The aim was to find the thickness of a film with (100) faces at which the density of states near the Fermi level of IrMo (Pmma) reached 0.88 states/eV per atom, within 0.01 states/eV per atom. This was answered with PBE calculations in VASP 6.6.1. No runs were possible between or beyond the listed settings, which were 6.7, 8.9, 11.1 and 13.4 Å.

A first run at 6.7 Å gave 1.15 states/eV per atom.
With the first run already at the end of the available settings and its result too high, only one side was left to search. The run at 8.9 Å followed and gave 0.90 states/eV per atom.
The direction was right but the step too short. The next run, at 11.1 Å, gave 0.88 states/eV per atom.
The value lay within the tolerance, which ended the search.

All runs described above are listed below in the order in which they were made.

| thickness (Å) | DOS within 0.2 eV of the Fermi level (states/eV per atom) |
|---|---|
| 6.7 | 1.15 |
| 8.9 | 0.90 |
| 11.1 | 0.88 |